Among 11 crystals of space group I-4, I looked for one with a mean nearest-neighbour distance of 1.896 Å, within 0.040 Å, calculating one at a time with r2SCAN in the unnamed plane-wave code. Below is the mean atomic mass of each candidate, which was known beforehand.

| candidate | mean atomic mass (u) |
|---|---|
| LiGaSiSe4 | 60.09 |
| TiZnCu2S4 | 46.07 |
| LiGeBO4 | 22.05 |
| Si5GeN8 | 23.22 |
| CdCu2SnTe4 | 108.58 |
| ZrSiGe2N4 | 40.07 |
| AlGaTe5 | 104.96 |
| BeAg2SnSe4 | 82.42 |
| HfTi2SnO8 | 43.41 |
| Al4GaN5 | 24.77 |
| CdAgAuSiS4 | 71.70 |

Earlier results for crystals of space group I-4 show that those with a higher mean atomic mass mostly have a larger mean nearest-neighbour distance as well, so I used that to guide the choice.

The first candidate was LiGeBO4, and its mean nearest-neighbour distance came out as 1.587 Å. Too low, so I picked TiZnCu2S4, whose mean atomic mass of 46.07 u is higher. Its result was 2.298 Å. A straight line through the last two results puts the target at a mean atomic mass of about 32.49 u. Of the candidates left, ZrSiGe2N4 comes nearest (40.07 u), and it gave 1.943 Å. Too high, so I picked Al4GaN5, whose mean atomic mass of 24.77 u is lower. Its result was 1.896 Å. That puts it within the tolerance, so I stopped the search with this crystal.